This page records a search among 8 crystals of space group P4/mmm for an elastic constant C11 of 103 GPa (tolerance 7 GPa). Calculations were done one by one with SevenNet-l3i5 in SevenNet. For each candidate, the mean nearest-neighbour distance from earlier calculations is as follows.

```
candidate	mean nearest-neighbour distance (Å)
CsKSn2Br6	3.165
ScVZn2	2.721
BaSrTi2S6	2.598
Ba2ScBiO6	2.279
Ca2ZrSnO6	2.215
La6ZnSiC2	2.785
NaLaTi2O6	2.100
Co5Pd	2.492
```

The choice follows a trend seen earlier among crystals of space group P4/mmm, where a larger mean nearest-neighbour distance mostly goes with a lower elastic constant C11.

For CsKSn2Br6, the first one I calculated, the elastic constant C11 is 42 GPa. That is too low, so next is a crystal with a smaller mean nearest-neighbour distance: ScVZn2, with 2.721 Å. It gives 118 GPa. By a straight line through the two latest results, the target lies near a mean nearest-neighbour distance of 2.809 Å. So next is La6ZnSiC2, at 2.785 Å: 106 GPa. That matches the target of 103 GPa within the tolerance, so this crystal is the one, found after three runs.